The question considered here is which pressure brings the density of SnTeO4 (Cmmm) to 6.3 g/cm³, to within 0.1 g/cm³. It is answered by calculations in SevenNet with SevenNet-0. Runs were possible at 0, 5, 10 and 15 GPa only, and the discussion below is confined to these settings.

As a starting point, the calculation at 10 GPa gives 6.7 g/cm³. At 5 GPa, the calculation gives 6.5 g/cm³. This setting was selected because the preceding value was too high and because pressure raises the density. A linear estimate based on the last two runs places the target near 0.0 GPa. The closest setting that can be used is 0 GPa, and there the result is 6.3 g/cm³. This is sufficiently close to the target value of 6.3 g/cm³, and the search ends here.